**Search for a target maximum zone-centre phonon frequency without LO shift among crystals of space group P6_3/mmc**

To identify which of 13 crystals of space group P6_3/mmc has a maximum zone-centre phonon frequency without LO shift of 353.14 cm⁻¹ within 20.00 cm⁻¹, we compute the maximum zone-centre phonon frequency without LO shift of individual candidates sequentially with PET-OMAD-S in UPET.

Earlier calculations provide the volume per atom for every candidate, as summarised in the following table.

| candidate | volume per atom (Å³) |
|---|---|
| Sn | 34.790 |
| ReP2 | 15.179 |
| Li9Ge4 | 15.224 |
| InGeB | 18.629 |
| LuGaO3 | 11.919 |
| SrHCl | 19.187 |
| LiInC | 15.372 |
| LiGaSb | 20.234 |
| BaLiBi | 32.272 |
| LiLaSi | 21.843 |
| RuMoN2 | 9.720 |
| KCuTe | 28.028 |
| Ti3SiGe2 | 16.723 |

Within crystals of space group P6_3/mmc, a larger volume per atom has mostly been found together with a lower maximum zone-centre phonon frequency without LO shift in previous results, and this observation informs which candidate is examined next.

We begin with LiInC, for which the maximum zone-centre phonon frequency without LO shift comes out as 551.23 cm⁻¹. This result is too high, so a crystal with a larger volume per atom is chosen next: LiLaSi, with a volume per atom of 21.843 Å³. It gives 407.17 cm⁻¹. The value lies above the target. The next candidate, KCuTe, has a larger volume per atom of 28.028 Å³ and gives 186.71 cm⁻¹. The search ends without a crystal meeting the target of 353.14 cm⁻¹. Given the computed values and the selection rule, a suitable crystal should have a volume per atom in the range 21.843 Å³ to 28.028 Å³, yet no untried candidate lies in that range. The nearest value, 407.17 cm⁻¹, was obtained for LiLaSi.